Here we search for the biaxial strain in the (10-10) plane that gives GaBO3 (R-3c) a density of 4.776 g/cm³, to within 0.010 g/cm³. The calculations are done with r2SCAN, using the unnamed plane-wave code. The settings available to us are limited to 0, +1, +2 and +3 %, so the search has to stay within these values.

The search starts at 0 %, where the result is 4.982 g/cm³.

Let us use what we know from physics. The current value is too high, and stretching a crystal usually lowers its density. That points us toward +2 %, and the calculation gives 4.845 g/cm³.

If we draw a straight line through the last two results, it meets the target at roughly +3.0 %. We take the closest available setting, +3 %, and get 4.778 g/cm³.

This is close enough to the target of 4.776 g/cm³, so the search ends after three runs.